## Searching over the biaxial strain in the (001) plane for a target minimum direct gap in LaScO3 (Pnma)

For LaScO3 (Pnma), which biaxial strain in the (001) plane gives a minimum direct gap of 3.901 eV, to within 0.006 eV? Calculations with PBEsol, run in Quantum ESPRESSO, will tell us. The runs are restricted to -2, -1, 0, +1 and +2 %, and no other settings can be used.

The first run, at 0 %, gives 3.978 eV. This is too high. With only one run it is not clear which way to go, so a second run is made at +1 %. It gives 4.009 eV.

A straight line through the last two runs reaches the target at about -2.5 %. The nearest available setting is -2 %, which gives 3.899 eV. As this falls within the tolerance, we stop the search, having made three runs in total.